**Finding a crystal with a given effective electron mass among crystals that contain sulfur**

This study searches among 12 crystals that contain sulfur for one with an effective electron mass of 0.15 mₑ, to within 0.01 mₑ, calculating candidates one by one with PBE+D3(BJ) in CP2K 2026.2.

The table below gives the band gap of each candidate, taken from earlier calculations.

| candidate | band gap (eV) |
|---|---|
| Mg2SnS3 (Immm) | 0.8 |
| Zn3SeS2 (P3m1) | 1.5 |
| In6Se5S (Cm) | 0.4 |
| AlInS3 (P6_3/mmc) | 1.1 |
| Cd6Te4SeS (P3) | 0.4 |
| Ga8Se7S (Cm) | 0.8 |
| Cd6Te3Se2S (Cm) | 0.5 |
| Mg5TeSe2S2 (I-4m2) | 1.8 |
| Ga8Se7S (P3m1) | 0.7 |
| Al4Ga2Tl6Se9S3 (Cm) | 0.4 |
| BaNa2S2 (P-3m1) | 2.9 |
| MgZn2CdS4 (Cm) | 1.9 |

The search is guided by a trend seen in earlier results for crystals that contain sulfur, where a larger band gap mostly comes with a larger effective electron mass.

The first candidate is Ga8Se7S (Cm), and its effective electron mass comes out as 0.12 mₑ.

The result lies below the target, so the next choice is AlInS3, with a larger band gap of 1.1 eV. This gives 0.15 mₑ.

Its result matches the target of 0.15 mₑ within the tolerance, so the search stops after two runs with this crystal.